Exercise: tuning the minimum optical phonon frequency of TaB2 (P6/mmm) through the shear strain between [1-100] and [0001]

The minimum optical phonon frequency of TaB2 (P6/mmm) depends on the shear strain between [1-100] and [0001]. We look for the shear strain between [1-100] and [0001] at which it equals 408 cm⁻¹, within 2 cm⁻¹. All runs use PBEsol in GPAW. The allowed settings are 0, +1.8, +3.6 and +5.4 %, and no others.

At 0 %, the calculation gives 414 cm⁻¹.

The first setting lies at the end of the range. Its value is too high. So the search continues on the one side that is left, with +3.6 %. This gives 397 cm⁻¹.

From the last two points, a straight line predicts the target at roughly +1.3 %. We choose +1.8 %, which is closest. The result is 409 cm⁻¹.

This is within the tolerance. The search ends here.